## A crystal with the chosen minimum direct gap among crystals that contain tantalum

I am looking for a crystal among 13 crystals that contain tantalum whose minimum direct gap is 4.14 eV, within 0.10 eV. Each candidate is calculated in turn with rSCAN in GPAW 26.7.0. The crystal structures had been relaxed with PBEsol before these calculations. The following table gives the known mean atomic mass for every candidate.

| candidate | structure | mean atomic mass (u) |
|---|---|---|
| ScTaO4 | P-4m2 | 48.3 |
| TaCu3Se4 | P-43m | 85.9 |
| LaTaO4 | I-4m2 | 64.0 |
| TaNbN2 | Pc | 75.5 |
| NaLiTa2O6 | R3 | 48.8 |
| ScHf2TaO8 | I-4 | 59.2 |
| LiTa2HO6 | R3 | 46.6 |
| TaCu3S4 | P-43m | 62.5 |
| KLiTa2O6 | R3 | 50.4 |
| TaGaC2 | P6_3mc | 68.7 |
| TaCu3Te4 | P-43m | 110.2 |
| Sr2TaGaO6 | Fm-3m | 52.2 |
| NaTaN2 | R-3m | 58.0 |

Among crystals that contain tantalum, the mean atomic mass and the minimum direct gap have mostly moved in opposite directions in earlier results: where the mean atomic mass is higher, the minimum direct gap is usually smaller. The search uses this as a guide.

The first candidate is TaCu3Te4, and its minimum direct gap comes out as 1.74 eV.

The result is below the target. I turn to a crystal with a lower mean atomic mass, TaNbN2 (75.5 u), which gives 1.11 eV.

TaNbN2 does not follow the rule of thumb: its result moved away from the target. So mean atomic mass is not the whole story. The search goes on. Since the value is too low, a lower mean atomic mass is needed. LiTa2HO6 has 46.6 u and gives 4.16 eV.

So this is the crystal that fits the target of 4.14 eV. The search ends after three runs.